### Screening crystals that contain rhodium for a target maximum atomic spin moment

A search was undertaken among 8 crystals that contain rhodium for a maximum atomic spin moment of 2.78 μB, within 0.08 μB. Candidates are treated individually, with WC in SIESTA. Structural relaxation had been carried out in advance with PBEsol, and the resulting geometries were used as given.

The density of states near the Fermi level of each candidate is known from earlier calculations and is listed below.

```
candidate  structure  DOS within 0.2 eV of the Fermi level (states/eV per atom)
LuMnRh2      Heusler                                                       0.46
CoRh       NiAs type                                                       1.46
MnRhGe         P-62m                                                       0.49
Co3Rh          P-6m2                                                       1.06
FeRhGe         P-62m                                                       0.69
Co2RhW        P4/mmm                                                       0.76
TiMnRh2      Heusler                                                       0.32
MnRh2Ge      Heusler                                                       0.50
```

For crystals that contain rhodium, a higher density of states near the Fermi level has mostly been accompanied by a smaller maximum atomic spin moment in earlier results. This relation is used to direct the search. The first candidate is MnRh2Ge, whose maximum atomic spin moment comes out as 3.61 μB. Since the value exceeds the target, the next candidate was chosen with a higher density of states near the Fermi level. This is Co2RhW, at 0.76 states/eV per atom, and the result was 0.22 μB. The result lies below the target. Accordingly, FeRhGe was selected, whose density of states near the Fermi level of 0.69 states/eV per atom is lower. Its calculation yielded 2.83 μB. As this agrees with the target of 2.78 μB, the crystal in question is the one sought, found after three runs.